**Finding a crystal with a chosen heat capacity at 300 K among crystals of space group P6_3/mmc**

We look for a crystal with a heat capacity at 300 K of 24.2 J/(K·mol of atoms), give or take 0.2 J/(K·mol of atoms), among 14 crystals of space group P6_3/mmc. The calculations use PET-OMAD-S in UPET and are done for one candidate at a time. Earlier calculations give the volume per atom of each candidate, listed in the table below.

\begin{tabular}{lr}
\hline
candidate & volume per atom (Å³) \\
\hline
ZrOs2 & 16.453 \\
InAgO2 & 14.677 \\
AlAgO2 & 10.967 \\
BaAgSb & 30.454 \\
KHgAs & 29.387 \\
Pd & 14.569 \\
GaAuO2 & 11.948 \\
KZnAs & 25.802 \\
SrMg2 & 30.421 \\
K3Sb & 41.665 \\
BaAgAs & 26.898 \\
KCuTe & 28.028 \\
GaAgO2 & 11.930 \\
Na3Sb & 28.906 \\
\hline
\end{tabular}

We can be guided by a trend seen before in crystals of space group P6_3/mmc: those with a larger volume per atom mostly have a higher heat capacity at 300 K.

Our first choice is AlAgO2, which gives 18.7 J/(K·mol of atoms). This is too low, so we turn to a crystal with a larger volume per atom: BaAgSb, with 30.454 Å³. It gives 25.3 J/(K·mol of atoms). From a straight line through the last two results we estimate a volume per atom of 27.206 Å³. The nearest candidate left is BaAgAs, with 26.898 Å³, giving 25.0 J/(K·mol of atoms). A straight line through the last two results puts the target at a volume per atom of about 17.415 Å³. Of the remaining crystals, ZrOs2 comes nearest (16.453 Å³), and it gives 24.2 J/(K·mol of atoms). This is the crystal we were looking for, so the search ends after four runs.